Which of 10 crystals of four elements has a mean nearest-neighbour distance of 2.6538 Å, within 0.0300 Å? Each candidate is calculated in turn. The calculations use PET-OMat-S+D3(BJ) in UPET. The mean atomic mass of every candidate is already known. It is listed below.

| candidate | mean atomic mass (u) |
|---|---|
| AlGaSbAs (Pm) | 73.35 |
| Sr6AlInN6 (P-6) | 53.68 |
| ZnPbNCl (P3m1) | 80.51 |
| Sc3Al3InN7 (I4mm) | 30.62 |
| Sr2NiWO6 (Fm-3m) | 51.38 |
| GaIn3Te2Se2 (Cm) | 103.42 |
| AlIn4AsP4 (Cm) | 68.51 |
| GaInCu2O4 (P-3m1) | 46.95 |
| Cs3La3Si2Br4 (Cc) | 99.27 |
| TiZnWO6 (Cm) | 43.68 |

Among crystals of four elements, a higher mean atomic mass mostly goes with a larger mean nearest-neighbour distance. Earlier results show this. The choice of candidate follows from it.

The opening candidate is Sr2NiWO6, with a result of 2.1210 Å.

Too low. The next pick is ZnPbNCl, whose mean atomic mass is higher, at 80.51 u. The result is 2.1268 Å.

The value falls short. A higher mean atomic mass should help. GaIn3Te2Se2 has 103.42 u and gives 2.6574 Å.

That is the crystal looked for. No further candidates are needed.